Using the strain along [001] under uniaxial stress to reach a given volume per atom for Sr3HfTi2O9 (P4/mmm)

We look for the strain along [001] under uniaxial stress that brings the volume per atom of Sr3HfTi2O9 (P4/mmm) to 13.131 Å³, with a tolerance of 0.020 Å³, using SevenNet-0 calculations in SevenNet 0.13.0. The runs are restricted to -2.4, -1.2, 0, +1.2 and +2.4 %, and no other settings can be used.

The first calculation is made at 0 % and gives 12.958 Å³. At this stage the value is too low. We know that stretching a crystal usually gives it more volume, so we move to +1.2 % and obtain 13.044 Å³. A straight line through the last two runs reaches the target at about +2.4 %. The nearest available setting is +2.4 %, which gives 13.131 Å³. That is within the tolerance, so the search finishes after three runs.